We require the pressure that brings the lattice parameter c of HfO2 (P2_1/c) to 5.291 Å (tolerance 0.008 Å). Runs were made with UPET at the PET-MAD-S 1.6 level. Runs are limited to 0, 3, 6 and 9 GPa, and no intermediate settings are available.

A first calculation at 0 GPa yields 5.310 Å.

The result stands too high, and pressure usually shortens the lattice parameters. On that basis 3 GPa is chosen next and gives 5.268 Å. The target of 5.291 Å falls between the results for the neighbouring settings 0 GPa and 3 GPa. Neither is within tolerance, so the search closes with no setting found. The best available is 0 GPa at 5.310 Å, and a straight-line estimate puts the target near 1.4 GPa.